This search looks for the strain along [0001] under uniaxial stress that brings the density of Ti2CN (P3m1) to 5.087 g/cm³, within 0.007 g/cm³, using PBE in Quantum ESPRESSO. The settings open to us are limited to -2.4, -1.2, 0, +1.2 and +2.4 %.

A first calculation at 0 % yields 5.121 g/cm³.

Current result too high, and stretching a crystal usually lowers its density, so the search moves to +1.2 %. Result: 5.085 g/cm³. Close enough to 5.087 g/cm³, and the search stops here.